The minimum direct gap of WMoS4 (single layer) should come to 1.743 eV, within 0.005 eV. I searched for the strain along a shortest lattice vector under uniaxial stress that does this, using PBEsol in Quantum ESPRESSO. We can only run it at -2, -1, 0, +1 and +2 %.

First I tried 0 %. The result was 1.815 eV. The value was too high. With one point I didn't know the direction, so I tried -2 %. That gave 1.843 eV. The result moved the wrong way. So the next run was at +2 %, on the other side. It gave 1.740 eV. This lies within the tolerance of the target. The search took three runs. Interpolating between runs, exactly 1.743 eV would be reached at about +1.92 %.

Below is each run I described, in the same order.

```json
[
  {"strain (%)": 0, "minimum direct gap (eV)": 1.815},
  {"strain (%)": -2, "minimum direct gap (eV)": 1.843},
  {"strain (%)": 2, "minimum direct gap (eV)": 1.740}
]
```